# Screening crystals that contain tantalum for a target minimum direct gap

The task is to find, among 15 crystals that contain tantalum, a crystal whose minimum direct gap is 3.54 eV to within 0.10 eV. The minimum direct gap is computed with HSEsol in VASP, one crystal after another. Keep in mind that the geometries come from a PBEsol relaxation carried out beforehand. The mean atomic mass is already known for every candidate and is listed below.

| candidate | mean atomic mass (u) |
|---|---|
| TaAgO3 (cubic perovskite) | 67.4 |
| Ca2Ta2O7 (Fd-3m) | 50.4 |
| LiTaO3 (Cmcm) | 47.2 |
| TaNbV2O10 (P4) | 38.3 |
| ScTaO4 (C2/c) | 48.3 |
| LiTa3O8 (Pmmn) | 56.5 |
| Ba2ScTaO6 (P4/mmm) | 59.7 |
| ScTaO4 (P-4m2) | 48.3 |
| Ta2Hg2O7 (Fd-3m) | 79.6 |
| TaCoSn (half-Heusler) | 119.5 |
| Ta2Cd2O7 (Fd-3m) | 63.5 |
| YTaO4 (P-4m2) | 55.6 |
| Ta2Pb2O7 (Fd-3m) | 80.8 |
| TaAlO4 (P2/c) | 45.3 |
| ScTaO4 (P2/c) | 48.3 |

Previous results for crystals that contain tantalum indicate that the minimum direct gap is mostly smaller when the mean atomic mass is higher. That helps us choose among the candidates.

1. Our first candidate, ScTaO4 (P2/c), gives 5.69 eV.
2. The value exceeds the target. Next is Ta2Pb2O7, with a higher mean atomic mass, namely 80.8 u. The calculation gives 2.59 eV.
3. From the last two results, a linear estimate gives a mean atomic mass of about 70.8 u. Among the crystals not yet calculated, TaAgO3 is closest with 67.4 u. Its result is 3.57 eV.

We have found the crystal we were looking for, after three runs.